At what biaxial strain in the (001) plane does the in-plane stress of MgZn2O3 (Imm2) reach 1.42 GPa, to within 0.20 GPa? This is answered with a series of PET-OMAD-S calculations in UPET 0.3.1. Runs are possible at -1.6, -0.8, +0.8 and +1.6 % and at no other setting.

The first run, at -0.8 %, gives -0.86 GPa.

At this point the result is too low. It is known that more stretching needs more tensile stress, so the search moves to +0.8 %, obtaining 0.79 GPa.

A straight line through the last two runs reaches the target at about +1.41 %. The nearest available setting is +1.6 %, which gives 1.49 GPa.

This meets the target of 1.42 GPa within the tolerance, which concludes the search.

The following table records each of the runs in turn, from first to last.

```
strain (%)  in-plane stress (GPa)
-0.8                        -0.86
0.8                          0.79
1.6                          1.49
```